## Screening crystals of space group I-42m for a specified effective electron mass

Among 12 crystals of space group I-42m, one is sought whose effective electron mass lies within 0.080 mₑ of 0.664 mₑ. Each candidate is calculated in turn with LDA in GPAW. Structural relaxation preceded these calculations and was done with PBEsol. The candidates and their band gap, as obtained in earlier calculations, are set out below.

```
candidate	band gap (eV)
ZrHf2SnO8	3.601
AlCd2AgTe4	0.726
Al4Sb2AsP	0.594
B4AsP3	1.200
Hf3SnO8	3.603
Na3NbO8	2.701
SrZrAl2O6	2.801
B4Sb2AsP	0.694
Rb2KNbO8	2.772
NaAlCd2Te4	1.027
Rb2KVO8	1.023
Be2GaCuS4	2.211
```

Within crystals of space group I-42m, the band gap and the effective electron mass have so far tended to rise together, those with a larger band gap mostly having a larger effective electron mass. This informs the selection.

The calculation of B4AsP3, as first candidate, yields 0.335 mₑ. This is too low, so a crystal with a larger band gap is taken next: Be2GaCuS4, with 2.211 eV. It gives 0.660 mₑ. This crystal meets the target of 0.664 mₑ, which concludes the search after two runs.